Search over share of Al replaced by Sc for a prescribed volume per atom in LaYAl2O6 (I-42m)

Calculations with PBEsol in Quantum ESPRESSO were used to find the share of Al replaced by Sc that brings the volume per atom of LaYAl2O6 (I-42m) to 10.972 Å³ within 0.100 Å³. The computed settings are restricted to 0, 25, 50, 75 and 100 %.

At 75 %, the first calculation yields 11.988 Å³. As the value is above the target and its dependence on the setting is not yet known, a further run was made at 100 %, yielding 12.520 Å³. Drawing a straight line through the last two points places the target at about 27 %. The run at 25 %, the nearest available setting, gives 10.956 Å³. The result agrees with the target of 10.972 Å³ within the tolerance, so no further runs were made.